To find a crystal among 14 crystals of space group Cmm2 that contain selenium with a lattice parameter b of 8.889 Å, within 0.040 Å, the candidates were calculated one by one with r2SCAN, using the unnamed code.

The search made use of the mean atomic mass, known for every candidate, as listed in the following table.

| candidate | mean atomic mass (u) |
|---|---|
| MnCu3Se2S2 | 58 |
| TaCu3Se2S2 | 74 |
| NbAu3Se2S2 | 113 |
| BeCd3Se2S2 | 71 |
| Cu3AsSe2S2 | 61 |
| Zn2Hg3Pb3Se8 | 124 |
| FeCu3Se2S2 | 59 |
| Mg3Zn2Hg3Se8 | 90 |
| ZnCd3Se2S2 | 78 |
| Zn3CdTe2Se2 | 90 |
| ZnCd3Te2Se2 | 102 |
| MgCd3Se2S2 | 73 |
| NiCu3Se2S2 | 59 |
| Zn2Cd3Hg3Se8 | 106 |

Earlier results for crystals of space group Cmm2 that contain selenium showed that those with a higher mean atomic mass mostly had a larger lattice parameter b, and this guided the choice of candidates. First, BeCd3Se2S2 was calculated, with a result of 8.198 Å. The value fell short of the target, and Zn2Cd3Hg3Se8, whose mean atomic mass of 106 u was higher, was calculated next. It gave 8.534 Å. Since the result was too low, the next candidate was chosen with a higher mean atomic mass. This was Zn2Hg3Pb3Se8 (124 u), which gave 8.868 Å. This crystal therefore matched the target of 8.889 Å, and the search was complete after three runs.